The question addressed here is which biaxial strain in the (010) plane gives Si5Ge2SnC4 (Cm) a mean nearest-neighbour distance of 2.0373 Å, to within 0.0010 Å. Runs are carried out with r2SCAN in VASP. Runs may be carried out at 0, +0.75, +1.5 and +2.25 %, and at no other settings.

Starting at 0 % yields 2.0198 Å. The value so far is too low. Since stretching a crystal usually moves its atoms apart, the next setting lies on the side this indicates, and +0.75 % gives 2.0285 Å. Fitting a straight line to the last two results puts the target at roughly +1.51 %. The closest setting that can be used is +1.5 %, and it gives 2.0367 Å. The target is reached to within tolerance, and the search ends.